## Search among crystals of space group Pmm2 for a given band gap

Task: among 8 crystals of space group Pmm2, find one with a band gap of 0.535 eV, within 0.100 eV. Method: HSE06. Program: VASP 6.6.1. One candidate per run. Before these calculations, the structures had been relaxed with LDA.

Each candidate's mean atomic mass is already available:

```
candidate   mean atomic mass (u)
In6Sb2As3P                  99.0
Al6Sb2As3P                  55.1
NbAlPb2O6                   63.0
Zr2HfTiO8                   44.7
Hf3TiO8                     59.3
Ga4AsP3                     55.8
ScNbPb2O6                   64.8
SnPbSe2                    121.0
```

The choice uses a trend seen before in crystals of space group Pmm2. Crystals of this kind with a higher mean atomic mass mostly have a smaller band gap. SnPbSe2 is calculated first. The band gap is 0.000 eV. The result is too low. Next is a crystal with a lower mean atomic mass: In6Sb2As3P, with 99.0 u. It gives 0.512 eV. This crystal is the one sought. The search ends.